**Matching a wanted shear modulus within crystals that contain titanium**

Target: a shear modulus of 71 GPa within 7 GPa, among 11 crystals that contain titanium. Each candidate is calculated in turn with r2SCAN in VASP.

Values of volume per atom for the candidates, taken from earlier calculations:

| candidate | structure | volume per atom (Å³) |
|---|---|---|
| TiCr3N4 | Pm-3m | 9.209 |
| PbTiO3 | P4mm | 12.873 |
| TiGeO3 | cubic perovskite | 11.480 |
| ZrTiAl4O10 | Amm2 | 10.642 |
| TiNb2SiC4 | P3m1 | 12.933 |
| TiSi3O8 | Cmmm | 8.442 |
| TiAlNi2 | Heusler | 12.497 |
| Ti4CN3 | Pm-3m | 9.664 |
| TiMoN2 | Pmm2 | 9.817 |
| TiAs | NiAs type | 17.654 |
| Ti3TlN | Pm-3m | 14.761 |

In earlier results for crystals that contain titanium, the shear modulus is mostly lower where the volume per atom is larger. Candidates are chosen accordingly.

The search starts with TiCr3N4, whose shear modulus comes out as 194 GPa. Since the value is too high, the search moves to a larger volume per atom: TiNb2SiC4 (12.933 Å³), giving 61 GPa. A straight line through the last two points calls for a volume per atom of about 12.653 Å³. TiAlNi2, whose volume per atom is 12.497 Å³, comes nearest and gives 74 GPa. The value falls inside the tolerance, so the search stops with this crystal.